## Screening crystals of two elements for a prescribed effective electron mass

We search 11 crystals of two elements for an effective electron mass of 0.535 mₑ within 0.020 mₑ. The effective electron mass of each candidate is calculated separately with AM05 in VASP.

For each candidate, the band gap has been calculated before. These values are summarised in the table that follows.

```
candidate,structure,band gap (eV)
Li2Se,antifluorite,2.945
Na2Se,antifluorite,2.096
Si3N4,P31c,4.594
ZnTe,wurtzite,1.282
CdTe,zinc blende,0.687
ZnTe,zinc blende,1.260
BeSe,zinc blende,2.544
SiO2,P6_222,5.699
CO2,P6_222,6.185
NaBr,rock salt,4.143
ZnO,wurtzite,0.796
```

Among crystals of two elements, a larger band gap mostly goes with a larger effective electron mass. This is known from earlier results. We use it to choose the next candidate.

1. Starting with ZnTe (zinc blende), the result is 0.086 mₑ.
2. The result is below the target. A larger band gap is chosen next: NaBr, with 4.143 eV, which gives 0.323 mₑ.
3. Since the value is too low, SiO2 is taken next for its larger band gap of 5.699 eV. The result is 0.530 mₑ.

This crystal meets the target within the tolerance. The search is complete.